# Finding the thickness of a film with (001) faces at which GeN2 (Pa-3) reaches the wanted electron affinity

Using HSE06 in the unnamed plane-wave code, we search for the thickness of a film with (001) faces at which the electron affinity of GeN2 (Pa-3) equals 3.07 eV within 0.01 eV. Runs are possible only at 4.7, 7, 9.4 and 11.7 Å.

The first run, at 4.7 Å, gives 3.31 eV. Result of the first run: too high, at the end of the range of settings. The search therefore continues on the one remaining side, with 7 Å, which gives 3.29 eV. Still short of the target after a step in the right direction. The next run, at 9.4 Å, gives 3.14 eV. The last step went the right way but not far enough, so the next run is at 11.7 Å, further on. It gives 3.07 eV. The target, 3.07 eV, is met within tolerance. Search complete.

The table lists every run above in the order it was made.

| thickness (Å) | electron affinity (eV) |
|---|---|
| 4.7 | 3.31 |
| 7 | 3.29 |
| 9.4 | 3.14 |
| 11.7 | 3.07 |